### Finding the strain along [010] under uniaxial stress at which TaNb2VO10 (Pm) reaches a set minimum direct gap

Task: set the strain along [010] under uniaxial stress so that the minimum direct gap of TaNb2VO10 (Pm) is 1.56 eV, within 0.01 eV. Method: PBE. Program: VASP. Runs are possible only at -2.4, -1.2, 0, +1.2 and +2.4 %.

At -2.4 %, the first run gives 1.81 eV. Run 1 was at an end of the available range. The value was too high. The search continues on the one remaining side. Setting 0 % gives 1.68 eV. The last two runs define a straight line. It meets the target near +2.2 %. The closest setting is +2.4 %, which gives 1.56 eV. This is close enough. The search stops.